13 crystals that contain gallium are candidates. Goal: volume per atom 12.4 Å³ within 0.7 Å³. The volume per atom of each is computed in turn with optPBE-vdW in VASP 6.6.1.

Candidates and their known mean atomic mass:

```
candidate      structure  mean atomic mass (u)
GaInTeS2              Cc                 75.25
Ga3InTe2S4            Cm                 70.74
GaIn3Te2S4            Cm                 79.76
GaAs         zinc blende                 72.32
LaGaAu2O4           C2/m                 83.32
Ga3AgAs2Te2        P-4m2                 90.26
GaCuO2              R-3m                 41.32
Ga3SbAsP              Cm                 72.80
Ga2TeS2           I4_1md                 66.23
Zn2GaPN4             I-4                 35.94
InGaZnO4             R3m                 44.85
MnGa2             P4/mmm                 64.79
Zn2GaAgSe4         I-42m                 78.03
```

Earlier results for crystals that contain gallium show that those with a higher mean atomic mass mostly have a larger volume per atom. This guides the choice of candidates.

The first candidate is Zn2GaAgSe4, with a volume per atom of 25.0 Å³.

Too high. Next is InGaZnO4, with the lower mean atomic mass of 44.85 u, giving 12.2 Å³.

This is the crystal that was sought. The search ends.